At what biaxial strain in the (010) plane does MgZn2CdO4 (Pm) attain a density of 5.42 g/cm³, to within 0.01 g/cm³? Calculations with PBEsol in GPAW are used to answer this. Within this study, a crystal can be evaluated at -1, 0, +1 and +2 % only.

The initial setting is 0 %. This gives 5.38 g/cm³. The result up to this point is too low. Given that stretching a crystal usually lowers its density, the setting -1 % is examined next. It gives 5.42 g/cm³. The result lies within the tolerance, so the search is concluded.